Biaxial strain in the (0001) plane as a control on the birefringence of LiI (wurtzite)

For LiI (wurtzite), we search for the biaxial strain in the (0001) plane that yields a birefringence of 0.0171 within 0.0006, running PBE calculations in VASP. Runs are available at -1.2, 0, +1.2 and +2.4 % and at no other settings.

A first run at 0 % returns 0.0084. The value lies below the target. One run alone does not reveal the direction, so we try +2.4 % next and obtain 0.0170. This meets the target of 0.0171 within the tolerance, so no further runs are needed.